The Sommerfeld coefficient of 10 crystals of space group P4/nmm is calculated one by one with PBEsol+DMFT in w2dynamics 1.1.5 on the bands of Quantum ESPRESSO 7.5 until one comes to 1.0 mJ/(K²·mol of atoms) within 0.2 mJ/(K²·mol of atoms). The geometries were relaxed with r2SCAN prior to these calculations. The DMFT results are for the paramagnetic state at 600 K. The table lists the quasiparticle mass enhancement of every candidate, taken from earlier calculations.

| candidate | mass enhancement |
|---|---|
| NbPd | 1.132 |
| NbMoN | 1.096 |
| VAu | 1.751 |
| TiTa | 1.173 |
| ZrCoBC | 1.322 |
| TaRuN | 1.224 |
| TaNi | 1.106 |
| NiPdGe | 1.135 |
| Cr4AlGa | 1.343 |
| Cr4GaTl | 2.059 |

Among crystals of space group P4/nmm, a larger quasiparticle mass enhancement has mostly gone with a larger Sommerfeld coefficient in earlier results. The choice of the next candidate relies on this, within crystals of space group P4/nmm only.

NbMoN comes first and gives 0.7 mJ/(K²·mol of atoms). Too low: the search moves to a larger quasiparticle mass enhancement, choosing NbPd (1.132). The result is 2.2 mJ/(K²·mol of atoms). The next candidate, TaNi, has a smaller quasiparticle mass enhancement of 1.106 and gives 1.4 mJ/(K²·mol of atoms). The search did not find the wanted crystal. Its quasiparticle mass enhancement should fall between 1.096 and 1.106, going by the rule followed and the results from three runs. No candidate left untried lies in that interval. The closest result was for NbMoN, with 0.7 mJ/(K²·mol of atoms).